The target is a longitudinal speed of sound of 6.19 km/s, within 0.10 km/s, among 9 crystals that contain zirconium. Each candidate is calculated separately with MACE-MPA-0 in MACE 0.3.16.

Known values of mean nearest-neighbour distance from earlier calculations:

```
candidate,mean nearest-neighbour distance (Å)
SrCaZr2O6 (Pmm2),2.1455
ZrHfSiB (P4/mmm),2.5622
MgZrO3 (R-3),2.0631
CeZr3O8 (Pm-3m),2.2555
ZrVS4 (Pc),2.4469
Ba3ZrSn2O9 (P4/mmm),2.2690
Zr2HfS6 (P-3m1),2.5843
ZrPb2 (Cmcm),3.1159
Zr2TaAlW4 (P4/mmm),2.8270
```

The choice is guided by earlier results for crystals that contain zirconium: where the mean nearest-neighbour distance is larger, values of longitudinal speed of sound are mostly lower. For CeZr3O8, the first candidate, the longitudinal speed of sound is 7.31 km/s. This is above the target. A candidate with a larger mean nearest-neighbour distance should help, and ZrHfSiB has one, at 2.5622 Å. Its result is 5.63 km/s. Through the last two results, a straight line meets the target near a mean nearest-neighbour distance of 2.4600 Å. ZrVS4, with 2.4469 Å, is closest of those left and gives 5.46 km/s. The result for ZrVS4 moved away from the target, against the rule of thumb, so the mean nearest-neighbour distance is not all that counts. The search goes on. Since the result falls short of the target, Ba3ZrSn2O9 is chosen next for its smaller mean nearest-neighbour distance of 2.2690 Å. Its value is 6.14 km/s. The search therefore ends here with the crystal sought.